Screening sheets that contain selenium for a prescribed electron affinity

We search 11 sheets that contain selenium for an electron affinity of 3.9 eV within 0.1 eV. The electron affinity of each candidate is calculated separately with MS2 in GPAW 26.7.0. Structure relaxation had been done separately with PBE+D3(BJ). For each candidate, the band gap has been calculated before. These values are summarised in the table that follows.

\begin{tabular}{lrr}
\hline
candidate & form & band gap (eV) \\
\hline
MoSe2 & single layer & 1.545 \\
Ga3Te2Se & 2 layers & 1.533 \\
HfSe2 & single layer & 0.685 \\
HfSeS & 4 layers & 0.624 \\
InSe & 2 layers & 1.373 \\
ZrSe2 & single layer & 0.646 \\
Ga2TeSe & 2 layers & 1.412 \\
ScBi2SbTe4Se2 & 2 layers & 0.786 \\
GaInSeS & 3 layers & 1.277 \\
PtSe2 & 2 layers & 0.368 \\
Bi2Te2Se & 2 layers & 0.528 \\
\hline
\end{tabular}

Among sheets that contain selenium, a larger band gap mostly goes with a smaller electron affinity. This is known from earlier results. We use it to choose the next candidate. The search starts with PtSe2, which gives 4.6 eV. Since the value is too high, HfSe2 is taken next for its larger band gap of 0.685 eV. The result is 5.0 eV. Against expectation, the result for HfSe2 is further from the target. The band gap gives only a rough guide. Since the value is too high, Ga3Te2Se is taken next for its larger band gap of 1.533 eV. The result is 3.7 eV. The last two results, joined by a straight line, point to a band gap of about 1.403 eV. Ga2TeSe is nearest among those left (1.412 eV) and gives 3.8 eV. This crystal is the one that was sought. Its value matches the target of 3.9 eV within the tolerance.